# Search among crystals that contain platinum for a given Fermi velocity

The question is which of 14 crystals that contain platinum has a Fermi velocity of 3.75 ×10⁵ m/s, within 0.30 ×10⁵ m/s. The Fermi velocity is calculated for one candidate at a time with WC in SIESTA.

Already known for all candidates, the mean atomic mass is listed below.

| candidate | mean atomic mass (u) |
|---|---|
| PtSi (I-4m2) | 112 |
| InPt3 (Cu3Au type) | 175 |
| Cu3Pt (I4/mmm) | 96 |
| PtTe (P4_2/mmc) | 161 |
| Pt3Ru (Cu3Au type) | 172 |
| PtRu (P4/mmm) | 148 |
| VPt (CsCl type) | 123 |
| CuPt (WC type) | 129 |
| PtTe (NiAs type) | 161 |
| AgPt3 (I4/mmm) | 173 |
| CuPt (R-3m) | 129 |
| CuPtSn2 (P-3m1) | 124 |
| Al2Pt (antifluorite) | 83 |
| CuAgPtSn (F-43m) | 121 |

Among crystals that contain platinum, a higher mean atomic mass has mostly gone with a lower Fermi velocity in earlier results. The choice of candidates follows this trend.

1. A first calculation, for Cu3Pt, yields a Fermi velocity of 7.54 ×10⁵ m/s.
2. Since the result is above the target, the next candidate has a higher mean atomic mass. The choice is CuPt (WC type) (129 u), which gives 7.73 ×10⁵ m/s.
3. The result for CuPt (WC type) moved away from the target, against the rule of thumb, so the mean atomic mass is not all that counts. The search continues. Since the result is above the target, the next candidate has a higher mean atomic mass. The choice is AgPt3 (173 u), which gives 2.77 ×10⁵ m/s.
4. With the result too low, PtTe (P4_2/mmc) is chosen for its lower mean atomic mass of 161 u. It yields 3.61 ×10⁵ m/s.

With this result, the crystal sought has been found.